Which share of Hg replaced by Zn gives HgTe (zinc blende) a volume per atom of 31.077 Å³, within 0.300 Å³? This is found by calculation, with Stillinger-Weber in LAMMPS. Calculations are limited to 0, 25, 50, 75 and 100 %.

The search begins at 75 %, which gives 29.612 Å³.

Too low. The direction is not yet known, so a second run is made at 50 %. It gives 30.920 Å³.

This is close enough, and the search ends.